# A search among crystals of space group P-4m2 for a crystal with a given minimum direct gap

We look for a crystal among 9 crystals of space group P-4m2 whose minimum direct gap is 0.597 eV, to within 0.100 eV. Each candidate is calculated separately with SCAN, using VASP 6.6.1.

Earlier calculations already give the mean nearest-neighbour distance for every candidate. These values are collected in the following table.

| candidate | mean nearest-neighbour distance (Å) |
|---|---|
| ZrHfO4 | 2.05 |
| HfSnO4 | 2.02 |
| Al3GaSb4 | 2.67 |
| Ga2SbP | 2.47 |
| NaCdCuTe2 | 2.83 |
| AlB3N4 | 1.62 |
| GaInP2 | 2.42 |
| ScInN2 | 2.12 |
| Al2SbAs | 2.53 |

Among crystals of space group P-4m2, a larger mean nearest-neighbour distance mostly goes with a smaller minimum direct gap, as earlier results show. We use this to choose which candidate to calculate.

The first candidate is Al3GaSb4. Its minimum direct gap comes out as 1.037 eV.

Too high. The next candidate should have a larger mean nearest-neighbour distance, so we take NaCdCuTe2, whose mean nearest-neighbour distance is 2.83 Å. Result: 0.556 eV.

Hence this crystal is the one we set out to find, and the search ends.